## Strain along [010] under uniaxial stress as a control on the transverse strain of NaLaZn2Ag2 (Cm)

We search for the strain along [010] under uniaxial stress that brings the transverse strain of NaLaZn2Ag2 (Cm) to 0.249 %, with a tolerance of 0.050 %. Each run uses PET-MAD-S 1.6 in UPET 0.3.1. The calculations can be set up for the following settings and no others: -1.6, -0.8, +0.8 and +1.6 %.

Starting at +0.8 % gives -0.265 %. The value so far is too low. Since a crystal that is stretched in one direction usually shrinks across it, the next run uses -1.6 %. It gives 0.538 %. From the last two runs, a linear estimate gives roughly -0.74 %. The nearest setting is -0.8 %, with a result of 0.254 %. The value is close enough to the target, so the search ends after three runs.